The question was at which pressure the density of Al2GaN3 (C222) came to 4.256 g/cm³, within 0.008 g/cm³. This was answered by PBEsol calculations in VASP. Only the settings 0, 2.5, 5 and 7.5 GPa were available for runs.

The first run, at 5 GPa, gave 4.362 g/cm³. The value so far was too high. Since pressure raises the density, the next run used 2.5 GPa, on the side this pointed to, and gave 4.312 g/cm³. A straight line through the last two runs reached the target at about -0.3 GPa. The nearest available setting was 0 GPa, which gave 4.259 g/cm³. This result was close enough to the target of 4.256 g/cm³, within the tolerance, and the search was finished.

Each run described above is listed here in the order it was done.

| pressure (GPa) | density (g/cm³) |
|---|---|
| 5 | 4.362 |
| 2.5 | 4.312 |
| 0 | 4.259 |